### Screening of crystals that contain indium for net spin moment per atom

The search seeks, among 12 crystals that contain indium, one with a net spin moment per atom of 1.847 μB to within 0.060 μB, calculating each candidate in turn with r2SCAN in the unnamed plane-wave code. The mean nearest-neighbour distance of each candidate, known from earlier calculations, is listed below.

| candidate | structure | mean nearest-neighbour distance (Å) |
|---|---|---|
| In2FeF4 | I4/mmm | 2.2768 |
| In2NiF4 | I4/mmm | 2.2277 |
| TmInCu2 | Heusler | 2.8417 |
| MnIn2O4 | spinel | 2.1144 |
| InFeCo2 | Heusler | 2.5721 |
| GdLuIn2 | Heusler | 3.2298 |
| MnIn2F4 | I4/mmm | 2.2525 |
| InNi3 | P6_3/mmc | 2.5176 |
| TmInAu2 | Heusler | 3.0095 |
| TmInAg2 | Heusler | 3.0098 |
| NaEuInHg | P4/nmm | 3.2727 |
| Al2InFe3Co6 | Immm | 2.4373 |

Earlier results for crystals that contain indium show that those with a larger mean nearest-neighbour distance mostly have a larger net spin moment per atom, which guides the choice of candidates.

Calculation begins with In2NiF4, whose net spin moment per atom is 0.286 μB.

Since the value is too low, GdLuIn2 follows, with its larger mean nearest-neighbour distance of 3.2298 Å. The result is 1.857 μB.

It is thus the crystal sought, found after two runs.